### Tuning the in-plane stress of SiGeO4 (Cc) by biaxial strain in the (001) plane

Find the biaxial strain in the (001) plane at which SiGeO4 (Cc) has an in-plane stress of 1.110 GPa, within 0.100 GPa. The runs use MACE-MPA-0 in MACE. The available settings are limited to -1.6, -0.8, +0.8 and +1.6 %.

We begin at -1.6 % and obtain -1.159 GPa. Because more stretching needs more tensile stress, a result that is too low calls for +0.8 % next. It gives 0.560 GPa.

Drawing a straight line through the last two points puts the target near +1.57 %. We run the nearest setting, +1.6 %, and get 1.115 GPa. The run at +1.6 % gives 1.115 GPa, close enough to 1.110 GPa. That ends the search after three runs.